For Y3Al2GaIn2N8 (Cm), we look for the strain along [100] under uniaxial stress that brings the minimum direct gap to 3.174 eV, within 0.006 eV. Each run uses PBE0+D3(BJ) in the unnamed plane-wave code. The geometry comes from another method: we relax each crystal structure with PBEsol before computing anything else. The settings we can actually compute are -2.4, -1.2, 0, +1.2 and +2.4 %, and that is the full list.

Running first at -1.2 %, we get 3.265 eV. We're above the target, but with a single run we can't tell which direction helps. So we run at 0 % and get 3.213 eV. The linear estimate from the last two runs puts the target at about +0.9 %. So we go to +1.2 %, the nearest setting we have, which gives 3.178 eV. This one lands close enough to 3.174 eV, inside the tolerance, and the search ends.

The table below lists every run from above, in the order we ran them.

| strain (%) | minimum direct gap (eV) |
|---|---|
| -1.2 | 3.265 |
| 0 | 3.213 |
| 1.2 | 3.178 |